BiSI (Pnma): share of S replaced by Se required for a specified density

This search looks for the share of S replaced by Se that brings the density of BiSI (Pnma) to 6.204 g/cm³, to within 0.020 g/cm³, using r2SCAN calculations in VASP. Calculations can be performed at 0, 25, 50, 75 and 100 % only.

Starting at 50 %, the run returns 6.361 g/cm³. The result lies above the target. To find the direction, a second run at 75 % is needed, and it gives 6.458 g/cm³.

A straight line through the last two runs reaches the target at about 10 %. The nearest available setting is 0 %, which gives 6.212 g/cm³. That lies within the tolerance, which ends the search.